**Volume per atom of Be2Cd3Se4S (I-4m2) as a function of biaxial strain in the (001) plane**

The task is to determine the biaxial strain in the (001) plane at which the volume per atom of Be2Cd3Se4S (I-4m2) reaches 23.1 Å³, within 0.1 Å³. This is addressed by calculations with PBEsol in VASP 6.6.1. Calculations are available only at the following settings: -3, -1.5, 0, +1.5 and +3 %.

At 0 %, the initial run gives 22.5 Å³.

With the result too low, the next setting is chosen on the side indicated by physics: stretching a crystal usually gives it more volume. The run at +1.5 % returns 22.8 Å³.

A straight line through the last two runs reaches the target at about +3.0 %. The nearest available setting is +3 %, which gives 23.1 Å³.

This meets the tolerance, and the search is complete after three runs.